### Searching over the strain along [110] under uniaxial stress for a target density in CaO (rock salt)

The task is to find the strain along [110] under uniaxial stress at which CaO (rock salt) has a density of 3.36 g/cm³, within 0.01 g/cm³. The calculations are carried out with r2SCAN in the unnamed code. The runs are restricted to -2.4, -1.2, 0, +1.2 and +2.4 %, and no other settings can be used.

At 0 %, the first calculation gives 3.38 g/cm³.

The value so far is too high. Since stretching a crystal usually lowers its density, the next setting should be +2.4 %, which gives 3.33 g/cm³.

From a straight line through the two most recent points, the target lies near +1.0 %. At +1.2 %, the nearest available setting, the result is 3.36 g/cm³.

As this falls within the tolerance, we stop the search, having made three runs in total.